Target: an electron affinity of 4.07 eV, within 0.10 eV, among 12 films with (010) faces. Each candidate is calculated separately with PBE in VASP. All structures had been relaxed with PBEsol before these calculations. Values of the band gap from earlier calculations are given for each candidate in the table below.

\begin{tabular}{lrrr}
\hline
candidate & crystal structure & film & band gap (eV) \\
\hline
Li3AuS2(010) & Ibam & 16.9 Å & 2.1 \\
Ge2PNO(010) & Cc & 12.4 Å & 1.3 \\
AlBPN(010) & Cm & 7.7 Å & 0.4 \\
CaF2(010) & Pnma & 7.1 Å & 6.6 \\
ScGe2SbTe5(010) & Cm & 5.9 Å & 1.0 \\
Al5InP6(010) & Cm & 5.9 Å & 0.5 \\
Ga3InAs4(010) & Cm & 10.2 Å & 1.1 \\
SrSnS3(010) & Pnma & 7.7 Å & 1.1 \\
Ge5Te4S(010) & Cm & 4.1 Å & 0.6 \\
ZrHfSe2O2(010) & – & 7 Å, Se at the surface & 0.2 \\
AlGa2As3(010) & Imm2 & 6.0 Å & 0.2 \\
SnPb4Se5(010) & R-3m & 4.3 Å & 1.3 \\
\hline
\end{tabular}

The selection uses a trend seen in earlier results for films with (010) faces: a larger band gap mostly comes with a smaller electron affinity.

1. Ge5Te4S(010) is taken first. Result: 3.95 eV.
2. Too low. Moving to a smaller band gap, AlBPN(010) (0.4 eV) is calculated next and gives 4.08 eV.

This meets the target within the tolerance, and the search among the crystals ends here.